## Adjustment of strain along a shortest lattice vector under uniaxial stress to reach a set minimum direct gap for W2SeS3 (single layer)

For W2SeS3 (single layer), the strain along a shortest lattice vector under uniaxial stress giving a minimum direct gap of 1.928 eV, to within 0.020 eV, was sought through a series of calculations with GFN1-xTB in tblite 0.8.0. At no setting other than -1.5, 0, +1.5 and +3 % was a run possible.

At 0 %, the starting point, the result was 2.140 eV.

The result exceeded the target, but one run alone did not indicate the direction. A second run at -1.5 % gave 2.245 eV.

The straight line through the two most recent results crossed the target near +3.0 %. At +3 %, the nearest available setting, the result was 1.938 eV.

The result at +3 %, 1.938 eV, met the target of 1.928 eV, which ended the search after three runs.